We search 13 crystals that contain sulfur for a crystal with a band gap of 3.7 eV, accepting deviations up to 0.1 eV. Each candidate is calculated separately with HSEsol in VASP 6.6.1. As a preliminary step, the crystal structures had been relaxed with PBEsol, and these structures were then used unchanged. Already available for every candidate is the mean atomic mass, listed in the following table.

| candidate | structure | mean atomic mass (u) |
|---|---|---|
| CaZn3SeS3 | P3m1 | 51 |
| MgZn5Hg2Te4S4 | P1 | 87 |
| Cd2SeS | P-4m2 | 84 |
| Mg2SeS | P-4m2 | 40 |
| Sc2GaInS6 | R3 | 47 |
| MgS | rock salt | 28 |
| Mg3SeS2 | I-4m2 | 36 |
| SrSnS3 | Pnma | 61 |
| Pb3SeS2 | Immm | 127 |
| Lu2MgS4 | spinel | 72 |
| Cu2BiSbS4 | Pmn2_1 | 73 |
| Cd3Hg2Se3S2 | R3m | 104 |
| Pb2SeS | R-3m | 131 |

In earlier results for crystals that contain sulfur, those with a higher mean atomic mass have mostly shown a smaller band gap, and the selection of candidates relies on this.

The search starts with Mg3SeS2, whose band gap is calculated to be 3.9 eV. Because the last result is too high, we move to Mg2SeS, whose mean atomic mass of 40 u is higher. The calculation yields 3.7 eV. The crystal therefore matches the target within the tolerance and is the one the search was looking for.